For YZr2Ti (P3m1), the biaxial strain in the (0001) plane is sought at which the mean nearest-neighbour distance comes to 3.024 Å, with a tolerance of 0.001 Å. Each run uses PET-OMAD-S as implemented in UPET 0.3.1. The available runs are restricted to the settings -1.5, -1, -0.5 and 0 %.

A first calculation at 0 % gives 3.037 Å. As the current value is too high and stretching a crystal usually moves its atoms apart, the search moves to −1 %. The result there is 3.028 Å.

The last two results, joined by a straight line, reach the target at roughly −1.44 %. At −1.5 %, the nearest available setting, the result is 3.024 Å. The result agrees with the target of 3.024 Å within the tolerance, so no further run is needed.

All calculations are collected in the following table, in order of execution.

| strain (%) | mean nearest-neighbour distance (Å) |
|---|---|
| 0 | 3.037 |
| −1 | 3.028 |
| −1.5 | 3.024 |